# Finding the thickness of a film with (110) faces that gives KCl (CsCl type) a chosen band gap

Here we search for the thickness of a film with (110) faces that gives KCl (CsCl type) a band gap of 4.23 eV, to within 0.01 eV. The calculations are done with PBE, using ABINIT 10.8.3. The settings available to us are limited to 8.1, 10.9, 13.6 and 16.3 Å, so the search has to stay within these values.

Our first calculation is at 10.9 Å, and the result is 4.19 eV. We are too low so far. A single run does not show which way to go, so a second run at 13.6 Å is needed. It gives 4.21 eV.

We moved in the right direction, but not far enough. So we go on to 16.3 Å and get 4.23 eV. This is close enough to the target of 4.23 eV, so the search ends after three runs.